Which of 10 point defects in crystals that contain gallium has a defect formation energy of 2.46 eV, within 0.30 eV? The defect formation energy is calculated with PBE in Quantum ESPRESSO, one candidate at a time. The table below lists the outward shift of the neighbours of each candidate, taken from earlier calculations.

| candidate | crystal structure | defect | mean outward shift of neighbours (Å) |
|---|---|---|---|
| GaInN2 | P3m1 | N vacancy (next to 1 Ga and 3 In), cell of 35 atoms | -0.071 |
| ScGaN2 | Pmmn | Ga vacancy, cell of 31 atoms | 0.118 |
| AlGaPN | R3m | Ga-on-P antisite, cell of 28 atoms | 0.093 |
| GaInCu2O4 | Pmma | Ga vacancy, cell of 31 atoms | 0.229 |
| GaPb3 | P6_3/mmc | Pb-on-Ga antisite, cell of 24 atoms | 0.055 |
| Ga2In2AsP3 | R3m | As vacancy, cell of 31 atoms | -0.198 |
| Ga2PN | P3m1 | P vacancy (site 1 of 3), cell of 35 atoms | -0.281 |
| GaInP2 | R3m | Ga-on-In antisite, cell of 28 atoms | -0.139 |
| AlGaIn2N4 | I-42m | N vacancy, cell of 31 atoms | -0.005 |
| Al2Ga4PN5 | P3m1 | Al vacancy (site 2 of 2), cell of 35 atoms | 0.476 |

In earlier results for point defects in crystals that contain gallium, crystals with a larger outward shift of the neighbours mostly show a higher defect formation energy, and the candidates are chosen accordingly.

First, the Ga-on-P antisite in AlGaPN is calculated, giving 2.81 eV. Since the result is too high, the N vacancy in AlGaIn2N4 is chosen for its smaller outward shift of the neighbours (-0.005 Å). It gives 2.30 eV. With the target of 2.46 eV met within the tolerance, this crystal is the one that was looked for.